Here we look for a crystal with an effective electron mass of 0.39 mₑ, within 0.01 mₑ, among 10 crystals that contain indium. One candidate at a time is calculated with RPBE using SIESTA. For the geometry, the structures were taken as relaxed earlier with PBE. Before we start, let's look at the band gap of each candidate, as found in earlier calculations.

```
candidate    structure  band gap (eV)
Al2In4As3P3       P3m1          0.622
GaIn3O6             R3          1.195
In5AsP4           Imm2          0.468
YAl2In2N5           Cm          1.331
ScInO3            C2/m          2.812
Sc3InN4          P-6m2          1.290
Al2GaInO6           Cm          2.339
ScInCdO4           R3m          1.342
Al3GaIn2N6        P31m          1.571
Ga2In3As2P3       Imm2          0.387
```

For crystals that contain indium, earlier results show a common pattern: when the band gap is larger, the effective electron mass is mostly larger as well. Let's use that to pick candidates.

As a first try, Al2In4As3P3 gives 0.06 mₑ. Because the result is too low, we choose Al2GaInO6, whose band gap of 2.339 eV is larger. Its result is 0.30 mₑ. This is too low, so a crystal with a larger band gap is taken next: ScInO3, with 2.812 eV. It gives 0.43 mₑ. So far the search has not found a match. From the results and the rule that guided the search, the crystal we want should have a band gap between 2.339 eV and 2.812 eV, yet none of the remaining candidates falls in that range. The closest result came from ScInO3, with 0.43 mₑ.